Searching among crystals of space group R3m that contain selenium for a chosen elastic constant C33

Here the search runs over 11 crystals of space group R3m that contain selenium: the aim is an elastic constant C33 of 82 GPa, within 1 GPa, and each candidate is calculated on its own with Stillinger-Weber in LAMMPS.

The table that follows sets out the volume per atom for each candidate, taken from earlier calculations.

```
candidate      volume per atom (Å³)
ZnSe                         22.774
Hg2SeS                       26.566
Cd2Hg3Te2Se3                 30.241
Cd2SeS                       26.230
Zn3Cd2Se4S                   24.110
CdHgSeS                      26.365
ZnHg4Se5                     26.924
Hg7Se2S5                     25.938
Zn8Hg2Te4SeS5                24.321
Zn3Cd5Se7S                   25.353
Zn2SeS                       21.426
```

Previous results for crystals of space group R3m that contain selenium suggest a useful rule: where the volume per atom is larger, the elastic constant C33 is mostly lower. The search makes use of this.

1. The search opens with CdHgSeS, and the result is 103 GPa.
2. To bring the value down, the next choice has a larger volume per atom: Cd2Hg3Te2Se3, at 30.241 Å³, giving 79 GPa.
3. To bring the value up, the next choice has a smaller volume per atom: ZnHg4Se5, at 26.924 Å³, giving 82 GPa.

With that result, the search has found its crystal, after three runs.